The question in this part is which of 15 crystals that contain oxygen has a refractive index of 1.623, within 0.030, where the refractive index is calculated for one candidate at a time with r2SCAN in the unnamed code. The table below gives the band gap for each candidate, taken from earlier calculations.

```
candidate          band gap (eV)
HfSnO4 (I4_1/a)            3.833
ZrO2 (P4_2/nmc)            4.598
LuBO3 (R-3c)               5.749
CaCdC2O6 (R-3)             4.263
InGaZnO4 (R3m)             1.766
HfO2 (P4_2/nmc)            5.265
YScNb2O8 (I-4)             3.974
CaMgC2O6 (R-3)             5.872
LiNbO3 (R3c)               4.002
In2O3 (R-3c)               1.798
Ti3SnO8 (Immm)             2.206
Si2SnO6 (C2)               4.093
Ti2SnPbO6 (I4mm)           1.406
HgO (P3_221)               1.727
Ba2HfTiO6 (Fm-3m)          2.899
```

Earlier results for crystals that contain oxygen show that those with a larger band gap mostly have a lower refractive index, and this trend was used to guide the choice of candidates.

I started with YScNb2O8, and its refractive index comes out as 2.191. Because the last result is too high, CaMgC2O6 was taken next, as its band gap of 5.872 eV is larger, and the calculation gives 1.630. Since this result lies within the tolerance, this crystal is the one being looked for, and the search was complete after two runs.